Searching crystals that contain germanium for a target band gap

This page records a search among 10 crystals that contain germanium for a band gap of 1.356 eV, with a tolerance of 0.200 eV. Each candidate is calculated in turn with PBE0@PBE in GPAW. Before these calculations, all structures had been relaxed using PBE. We already have the mean atomic mass for all the candidates. It is given in the table below.

| candidate | mean atomic mass (u) |
|---|---|
| HfSi2GeN4O2 (P1) | 39.53 |
| GeSnTeSe (R3m) | 99.48 |
| GeSn2N4 (Pm) | 52.30 |
| GePbBr4 (C2/m) | 99.91 |
| Ge2CSO (Cc) | 41.07 |
| SiGeO4 (F-43m) | 27.45 |
| Si5Ge (P3m1) | 35.51 |
| Si3Ge3N8 (R3) | 29.59 |
| In2Ge2O7 (C2/m) | 44.26 |
| Zr3SiGe2N8 (C2) | 39.93 |

In earlier work on crystals that contain germanium, the band gap has generally been smaller where the mean atomic mass is higher, so we pick candidates with that in mind.

A first calculation, for In2Ge2O7, yields a band gap of 4.234 eV.

Too high, then, so we look for a higher mean atomic mass and pick GeSnTeSe (99.48 u). The result is 1.092 eV.

The value falls short of the target, which points to a lower mean atomic mass. The next candidate is GeSn2N4, with 52.30 u, giving 1.946 eV.

Outcome: no match. The mean atomic mass being sought should lie between 52.30 u and 99.48 u, judging by the results and the rule behind the search, yet no untried candidate has a mean atomic mass in that interval. The best we managed was 1.092 eV, for GeSnTeSe.